This search covers 10 crystals that contain arsenic. The target is a band gap of 0.4 eV, with a tolerance of 0.1 eV, and I calculate the candidates singly with LDA in GPAW. The starting point was a set of structures relaxed earlier with r2SCAN.

The following table lists the known mean atomic mass for each candidate.

\begin{tabular}{lr}
\hline
candidate & mean atomic mass (u) \\
\hline
Al8AsP7 (Cm) & 31.72 \\
In4Sb3As (P-43m) & 112.44 \\
BaCdAsF (P4/nmm) & 85.92 \\
Al4Cu2AsPSe4 (C222) & 54.73 \\
Al4Ga2AsP5 (Cm) & 39.76 \\
In2CuAsSe2 (I-4m2) & 87.67 \\
GaIn2AsP2 (P3m1) & 72.71 \\
Al5GaAs6 (Cm) & 54.51 \\
Sc2In2As3F3 (C2) & 60.13 \\
AlInAsP (Pmn2\_1) & 61.92 \\
\hline
\end{tabular}

I used a trend from earlier results for crystals that contain arsenic. Those with a higher mean atomic mass mostly have a smaller band gap.

1. I started with AlInAsP. Its band gap comes out as 1.1 eV.
2. Above target, so the next candidate is In2CuAsSe2, with a higher mean atomic mass of 87.67 u. It gives 0.0 eV.
3. Drawing a straight line through the two latest results suggests a mean atomic mass of roughly 78.31 u. The closest remaining crystal is GaIn2AsP2, at 72.71 u, which yields 0.2 eV.

After three runs, I have not found the crystal I was looking for. From the results so far and the rule behind the search, it should have a mean atomic mass between 61.92 u and 72.71 u, but none of the candidates I have not yet tried falls in that range. The closest result was that of GaIn2AsP2, at 0.2 eV.